**Tuning the volume per atom of CdZnS2 (P3m1) by strain along [0001] under uniaxial stress**

The aim is to find the strain along [0001] under uniaxial stress that brings the volume per atom of CdZnS2 (P3m1) to 22.09 Å³, to within 0.02 Å³. Each run is a calculation with Stillinger-Weber in LAMMPS 22 Jul 2025. Calculations are available only at -3.6, -2.4, -1.2 and 0 %.

Starting at 0 %, the result is 22.16 Å³. The value found up to this point is too high. Stretching a crystal usually gives it more volume, so the search moves to −2.4 %, where the result is 21.92 Å³.

On a straight line through the last two runs, the target falls at roughly −0.7 %. The next run is therefore at −1.2 %, which gives 22.04 Å³. No available setting meets the target of 22.09 Å³. Its value lies between the results for the neighbouring settings −1.2 % and 0 %, but both miss the tolerance. The nearest is −1.2 %, at 22.04 Å³, and a linear interpolation places the target at about −0.7 %.